### The biaxial strain in the (001) plane that brings Ta (bcc) to the wanted Fermi velocity

For Ta (bcc), I look for the biaxial strain in the (001) plane at which the Fermi velocity comes to 6.13 ×10⁵ m/s, within 0.01 ×10⁵ m/s, using r2SCAN in the unnamed plane-wave code. I can run the calculations at -0.5, 0, +0.5 and +1 % and at no other settings.

At +1 %, the first run comes out at 6.09 ×10⁵ m/s.

A value below the target came from the very first run, which used an extreme setting. Only the settings on the opposite side are left, and +0.5 % is tried next, giving 6.15 ×10⁵ m/s.

Although 6.13 ×10⁵ m/s falls between the results for the neighbouring settings +0.5 % and +1 %, neither of them comes within the tolerance, so the search ends without a match. Of the two, +0.5 % comes closest with 6.15 ×10⁵ m/s, and interpolating linearly between them puts the target near +0.67 %.